Screening films that contain aluminium by electron affinity

The goal is an electron affinity of 3.5 eV, within 0.1 eV. The candidates are 14 films that contain aluminium. We calculate them one after the other with LDA, using SIESTA 5.4.2. The structures used here come from an earlier relaxation with PBEsol, which is another method.

Earlier calculations give the band gap of each candidate. The table lists them.

```
candidate           crystal structure    film  band gap (eV)
AlBN2(010)                         Cm   4.1 Å            1.2
AlGaSbP(11-20)                   P3m1   4.1 Å            1.5
AlGaO3(11-20)                     R3c   4.9 Å            2.0
AlGaIn2Sb4(11-20)                P3m1  11.2 Å            0.9
YAlO3(11-20)                     R-3c   7.9 Å            4.0
Al3In2SbAs4(11-20)                R3m   4.2 Å            1.7
Al2SbAs(11-20)                    R3m   4.2 Å            1.7
AlGaInN3(010)                      Cm   9.8 Å            1.3
AlGa4As4P(010)                     Cm   7.9 Å            1.0
AlPO4(001)                       P2_1  13.4 Å            4.6
AlH3(010)                        Pnnm  11.0 Å            2.5
Al2Ga2GeO8(001)                  C2/m  15.2 Å            1.3
Al3Ga2As3P2(010)                   Cm   5.9 Å            0.3
Al6SbAsP4(010)                     Cm  17.9 Å            0.5
```

Which candidate comes next? For films that contain aluminium, earlier results help. A larger band gap there mostly means a smaller electron affinity. Candidate 1 is AlGa4As4P(010). We get an electron affinity of 4.2 eV. The value is above the target. So the next crystal should have a larger band gap. AlGaO3(11-20) has 2.0 eV, and it gives 5.1 eV. The result for AlGaO3(11-20) moved away from the target. This goes against the rule of thumb. So the band gap is not all that counts. We continue the search. With the last value too high, AlPO4(001) is taken next, as its band gap (4.6 eV) is larger. The calculation yields 3.5 eV. This matches the target of 3.5 eV. The search ends here.